The task is to find, among 13 crystals that contain tin, one with a transverse speed of sound of 5.7 km/s within 0.2 km/s. Candidates are calculated one by one with GFN1-xTB in tblite.

Known values of the mean atomic mass for all candidates:

```json
[
  {"candidate": "Si7Ge2Sn7 (P3m1)", "mean atomic mass (u)": 73},
  {"candidate": "Ge3Sn5 (P-43m)", "mean atomic mass (u)": 101},
  {"candidate": "Si5SnC6 (C2)", "mean atomic mass (u)": 28},
  {"candidate": "Ge7Sn5 (R3)", "mean atomic mass (u)": 92},
  {"candidate": "SiGe2Sn3 (P3m1)", "mean atomic mass (u)": 88},
  {"candidate": "Si5Sn2Pb (Cmm2)", "mean atomic mass (u)": 73},
  {"candidate": "GeSnC14 (Amm2)", "mean atomic mass (u)": 22},
  {"candidate": "Si10GeSn (Cm)", "mean atomic mass (u)": 39},
  {"candidate": "Si4Ge5Sn2C (Cm)", "mean atomic mass (u)": 60},
  {"candidate": "Si9GeSn6 (R3m)", "mean atomic mass (u)": 65},
  {"candidate": "Ge9Sn (Imm2)", "mean atomic mass (u)": 77},
  {"candidate": "Si6SnC (Pm)", "mean atomic mass (u)": 37},
  {"candidate": "GeSnC12 (R3m)", "mean atomic mass (u)": 24}
]
```

Earlier results for crystals that contain tin show that those with a higher mean atomic mass mostly have a lower transverse speed of sound. This guides the choice among the candidates.

The first candidate is Si10GeSn, with a transverse speed of sound of 3.8 km/s. The value is too low. With a lower mean atomic mass of 24 u, GeSnC12 is next and gives 5.8 km/s. The result lies within the tolerance, so this crystal is the one sought. The search took two runs.